The target was an in-plane stress of -5.68 GPa for Al2CoNi (Pm), with a tolerance of 0.50 GPa, and the setting to find was the biaxial strain in the (001) plane. All runs used PBEsol in VASP 6.6.1. Runs were possible at -1.6, -0.8, +0.8 and +1.6 % and at no other settings.

Starting at +0.8 %, I got 2.54 GPa. Since more stretching needs more tensile stress and the current value was too high, the next run went to -0.8 %. That run gave -2.79 GPa. A linear estimate from the previous two points gave about -1.67 %. I ran the nearest available setting, -1.6 %, which gave -5.82 GPa. With that run inside the tolerance, the search was complete after three runs.